Goal: among 10 titanium-doped crystals that contain oxygen, a crystal with a gap between filled and empty levels of 2.98 eV (within 0.10 eV). Each candidate was run singly with PBEsol in Quantum ESPRESSO.

Known from previous calculations, the change in volume per atom of the candidates was as follows.

| candidate | crystal structure | defect | change in volume (%) |
|---|---|---|---|
| ZrHf3O8 | P-42m | Ti-doped, cell of 24 atoms | -1.5 |
| Si3Bi2O9 | P6_3/m | Ti-doped, cell of 28 atoms | -3.1 |
| LiNbO3 | R3c | Ti-doped, cell of 40 atoms | -0.5 |
| Li2TaNbO6 | R3 | Ti-doped, cell of 40 atoms | -0.5 |
| HfO2 | P2_1/c | Ti-doped, cell of 24 atoms | -1.7 |
| GeO2 | P4_2/mnm | Ti-doped, cell of 24 atoms | 1.4 |
| ZrO2 | P2_1/c | Ti-doped, cell of 24 atoms | -1.9 |
| NaLiTa2O6 | R3 | Ti-doped, cell of 40 atoms | -0.5 |
| NbInO4 | P2/c | Ti-doped, cell of 24 atoms | -0.7 |
| ScAlO3 | R3 | Ti-doped, cell of 40 atoms | -0.2 |

Among titanium-doped crystals that contain oxygen, a larger change in volume per atom had mostly gone with a smaller gap between filled and empty levels in earlier results. The search was steered by this.

1. A first calculation on Ti-doped Li2TaNbO6 gave a gap between filled and empty levels of 0.00 eV.
2. Result too low. Moved to a smaller change in volume per atom with Ti-doped ZrO2 (-1.9 %): 3.03 eV.

That matched the target of 2.98 eV within the tolerance, and the search among crystals stopped here.